The task was to determine at which strain along [100] under uniaxial stress Ti3GeO8 (C2) has a band gap of 3.727 eV to within 0.007 eV. I answered it with PBEsol runs in GPAW 26.7.0. In this setup, runs are possible only at -3.6, -2.4, -1.2 and 0 %.

I began with a run at −2.4 %, which gave 3.694 eV.

The value is below the target. To find the direction, I tried 0 %, which gave 3.588 eV.

A straight line through the last two runs reaches the target at about −3.1 %. The nearest available setting is −3.6 %, which gave 3.728 eV.

The result lies within the tolerance of the target, so no further runs are needed.